At which biaxial strain in the (111) plane does Mg2OsH6 (Fm-3m) reach a static permittivity of 16.97, to within 0.30? This is settled by PBEsol calculations run in VASP. Available settings for the runs: -1.5, 0, +1.5 and +3 %, and no others.

Starting point +3 % yields 19.41.
With the starting run at the edge of the range and its value too high, all remaining candidates lie on one side. Result for 0 %: 16.23.
Results at 0 % and +3 % fall on either side of the target, so the search moves to +1.5 %, between them, and gets 17.49.
Closing this search with no hit. Best result is 17.49 from +1.5 %. The target, 16.97, falls between the results for the adjacent settings 0 % and +1.5 %, and a straight line between them would reach it near +0.9 %.